This search aims to find the strain along [100] under uniaxial stress at which BiI (C2/m) attains a band gap of 0.67 eV, to within 0.01 eV, using PBE+D3(BJ) calculations in VASP 6.6.1. Runs were possible at 0, +0.75, +1.5 and +2.25 % and at no other settings, which limits the question to these points.

Starting at 0 %, the calculation returns 0.58 eV. With the first run at a limit of the range and its value too low, the search could move in one direction only. It turned next to +1.5 %, and the result was 0.65 eV. From the last two runs, a linear estimate puts the target at roughly +1.93 %. At +2.25 %, the closest setting available, the result is 0.68 eV. The result falls within the tolerance, which ends the search after three runs.